Calculations with HSE06@PBE in GPAW 26.7.0 are made for one candidate after another, to find which of 12 crystals that contain sulfur has a band gap of 1.82 eV within 0.10 eV. Structural relaxation had been carried out earlier with PBEsol, not with the method of these calculations.

For all candidates the mean atomic mass is known in advance, as listed here.

| candidate | structure | mean atomic mass (u) |
|---|---|---|
| Zn6Te3SeS2 | P31m | 76.51 |
| Pb2SeS | P4/nmm | 131.36 |
| Cd5PbTeSe3S2 | Cm | 99.82 |
| Zn2SeS | P6_3mc | 60.45 |
| Ge5Te2Se2S | Cm | 80.84 |
| RbBiS2 | R-3m | 89.64 |
| K4Li4SeS3 | I4mm | 29.94 |
| SrWS4 | I4_1/a | 66.62 |
| CaMgS2 | P4/mmm | 32.13 |
| PtSn3Se7S | Cm | 94.67 |
| Ag2S | Pn-3m | 82.60 |
| MgZn2SeS2 | I-4m2 | 49.69 |

Among crystals that contain sulfur, a higher mean atomic mass has in earlier results mostly gone with a smaller band gap. The search makes use of this. Starting with Ge5Te2Se2S, the result is 0.51 eV. The value lies below the target. The next candidate has a lower mean atomic mass: MgZn2SeS2, at 49.69 u, which gives 3.10 eV. By a linear estimate from the last two results, the target corresponds to a mean atomic mass of about 65.08 u. The nearest remaining candidate is SrWS4, at 66.62 u. It gives 2.10 eV. From a straight line through the last two points, a mean atomic mass of about 71.36 u is expected to meet the target. Zn6Te3SeS2 comes closest at 76.51 u and gives 1.19 eV. Status: no match. Wanted mean atomic mass: between 66.62 u and 76.51 u, as inferred from the results so far and the search rule. Untried candidates in that range: none. Closest result: SrWS4, 2.10 eV.